## Searching films with (11-20) faces that contain silicon for a target surface energy

Among 11 films with (11-20) faces that contain silicon, I want one whose surface energy is 0.5 J/m², within 0.1 J/m². I run PET-OMat-S in UPET, one candidate after another.

Known mean nearest-neighbour distances of the candidates, from earlier calculations:

| candidate | crystal structure | film | mean nearest-neighbour distance (Å) |
|---|---|---|---|
| MoSi3C4(11-20) | P3m1 | 4.6 Å | 1.84 |
| Si3SnC4(11-20) | P3m1 | 4.8 Å | 1.86 |
| ZrSiC2(11-20) | R3m | 8.2 Å | 1.94 |
| NbSiC2(11-20) | R3m | 6.4 Å | 1.90 |
| GdZnSi(11-20) | P-6m2 | 10.2 Å | 2.61 |
| Si3Ge2C(11-20) | P3m1 | 7.2 Å | 2.15 |
| CoNiPt2Si2(11-20) | R3m | 3.8 Å | 2.28 |
| MgSiN2(11-20) | R3m | 4.6 Å | 1.77 |
| Si3GeSnC3(11-20) | P3m1 | 5.0 Å | 1.92 |
| BaSi2(11-20) | P-3m1 | 6.1 Å | 2.77 |
| LaRu3SiSb(11-20) | P-6m2 | 5.7 Å | 2.57 |

Previous results for films with (11-20) faces that contain silicon link mean nearest-neighbour distance and surface energy. Those with a larger mean nearest-neighbour distance mostly have a lower surface energy, and I choose on that basis.

I start with MgSiN2(11-20). Its surface energy comes out at 1.3 J/m². That is above the target. Next is CoNiPt2Si2(11-20), with a larger mean nearest-neighbour distance of 2.28 Å. Result: 1.7 J/m². The result for CoNiPt2Si2(11-20) moved away from the target, against the rule of thumb. So the mean nearest-neighbour distance is not all that counts. I continue. To lower the result, a candidate with a larger mean nearest-neighbour distance was selected, namely GdZnSi(11-20) (2.61 Å). It gave 1.3 J/m². Too high. Moving to a larger mean nearest-neighbour distance, the next choice is BaSi2(11-20) (2.77 Å), which yields 0.5 J/m². This is the crystal I was looking for.